# Tuning the lattice parameter b of AlCl3 (C2/m) by pressure

The lattice parameter b of AlCl3 (C2/m) is to reach 10.1960 Å, within 0.0200 Å, by choice of the pressure. Runs use MACE-MPA-0+D3(BJ) in MACE 0.3.16. No settings other than 0, 1, 2 and 4 GPa are available for runs.

At 0 GPa the result is 10.2986 Å. The value so far is too high. Since pressure usually shortens the lattice parameters, the next run uses 1 GPa, which gives 10.2085 Å. This is within the tolerance. The search is complete after two runs.